At what strain along [001] under uniaxial stress does BaSnO3 (cubic perovskite) reach a band gap of 0.545 eV, within 0.005 eV? I worked it out with revPBE calculations in FLEUR. Before these calculations, the geometries had already been relaxed with PBE. My runs are limited to -1.5, -1, -0.5 and 0 %, with nothing in between.

At 0 % the first calculation gives 0.454 eV. A run at one limit of the range gave a value that is too low. The search can only move inward from there. Next comes -1 %, with a result of 0.514 eV. From a linear estimate on the last two runs, the target should be at about -1.52 %. I went with -1.5 %, the nearest option, and it gives 0.544 eV. This is close enough to 0.545 eV, so no further runs were needed.